Goal: find among 12 crystals that contain indium a crystal whose longitudinal speed of sound is 4.29 km/s, within 0.20 km/s. Each candidate was calculated separately with SevenNet-0 in SevenNet. We used the known mean atomic mass of the candidates, listed here.

```json
[
  {"candidate": "YAlInN3", "structure": "Cm", "mean atomic mass (u)": 45.45},
  {"candidate": "Mg6InSn", "structure": "P4/mmm", "mean atomic mass (u)": 47.42},
  {"candidate": "NaInO", "structure": "P4/mmm", "mean atomic mass (u)": 51.27},
  {"candidate": "InCu4Ag", "structure": "F-43m", "mean atomic mass (u)": 79.48},
  {"candidate": "Al3InO6", "structure": "R3", "mean atomic mass (u)": 29.18},
  {"candidate": "Sc6InBiN8", "structure": "C2/m", "mean atomic mass (u)": 44.10},
  {"candidate": "GaIn2BAs4", "structure": "Pm", "mean atomic mass (u)": 76.23},
  {"candidate": "BaInH3", "structure": "cubic perovskite", "mean atomic mass (u)": 51.03},
  {"candidate": "Al3GaIn2P6", "structure": "P31m", "mean atomic mass (u)": 47.18},
  {"candidate": "MnInNi2", "structure": "P4_2/mmc", "mean atomic mass (u)": 71.79},
  {"candidate": "Sc4InN5", "structure": "Immm", "mean atomic mass (u)": 36.47},
  {"candidate": "In2CuAu", "structure": "Cmmm", "mean atomic mass (u)": 122.54}
]
```

Earlier results for crystals that contain indium showed that those with a higher mean atomic mass mostly have a lower longitudinal speed of sound. This guided the choice of candidates.

We started with Al3GaIn2P6, which gave 5.83 km/s. This was too high, so a crystal with a higher mean atomic mass came next: MnInNi2, whose mean atomic mass is 71.79 u. It gave 4.41 km/s. This was the crystal we were looking for, so the search ended after two runs.